The question here is at which strain along [100] under uniaxial stress the transverse strain of Mn3Ni3Sn2 (Pm) reaches 0.66 %, within 0.07 %. Calculations with PBE in VASP are used to answer it. Calculations can be run only at the following settings: -2.4, -1.2, +1.2 and +2.4 %.

The first run, at +1.2 %, gives -0.36 %. The value so far is too low. Since a crystal that is stretched in one direction usually shrinks across it, the next run moves to -2.4 %, which gives 0.70 %. This meets the tolerance, and no further runs are needed. If one interpolates between the runs, the 0.66 % mark would be hit at roughly -2.26 %.